We want to find, among 13 crystals that contain titanium, one whose Young's modulus is 99 GPa to within 7 GPa. Each candidate is calculated in turn with PET-OMat-S in UPET 0.3.1.

For each candidate, the formation energy is known from earlier work, and the table below summarises it.

| candidate | formation energy (eV/atom) |
|---|---|
| TiAl4Ag2Mo (P4/mmm) | −0.009 |
| Ti2Ni (antifluorite) | 0.047 |
| TiNi2W (P4/mmm) | −0.134 |
| TiRu2Mo (P4/mmm) | −0.272 |
| TiNbSi3Ge (C2) | −0.492 |
| Ti3Ta3SiGe2 (P-62m) | −0.545 |
| ZrTiSi (P4/nmm) | −0.769 |
| TiMoN2 (P4/mmm) | −0.936 |
| Ti3Ni2Mo (P4/mmm) | −0.309 |
| TiCoSi4 (Amm2) | −0.294 |
| TiTaAlW (P4mm) | −0.229 |
| TiTaVB3 (Imm2) | −0.481 |
| Zr3Ti2Al (R32) | −0.072 |

Earlier results for crystals that contain titanium show that those with a higher formation energy mostly have a lower Young's modulus, and this guides which candidate to try next.

1. The search begins with TiTaAlW, at 208 GPa.
2. The target lies below this value. The next crystal should have a higher formation energy, and Ti2Ni, at 0.047 eV/atom, is chosen. Its result is 31 GPa.
3. From a straight line through the previous two points, the target should correspond to a formation energy near −0.059 eV/atom. Zr3Ti2Al, with −0.072 eV/atom, is the closest candidate left and comes out at 99 GPa.

This crystal meets the tolerance, and the search closes after three runs.